Finding the pressure that gives HgH6C2 (P2_1/c) the lattice parameter b we want

So, for HgH6C2 (P2_1/c): which pressure brings its lattice parameter b to 7.834 Å, to within 0.009 Å? We'll work it out with HSE06+D3, using VASP 6.6.1. The runs are limited to 0, 0.5, 1 and 2 GPa, with nothing in between.

We start at 1 GPa and get 7.754 Å. So far the result is too low. The physics helps here: pressure usually shortens the lattice parameters. Following that, we pick 0 GPa, which comes out at 7.862 Å. The target lies between the results at 0 GPa and 1 GPa, so we try 0.5 GPa, which sits between them. It gives 7.830 Å. That's within the tolerance of the target, so we can stop here.

Here are all the runs from above, in the order we did them.

```
pressure (GPa),b (Å)
1,7.754
0,7.862
0.5,7.830
```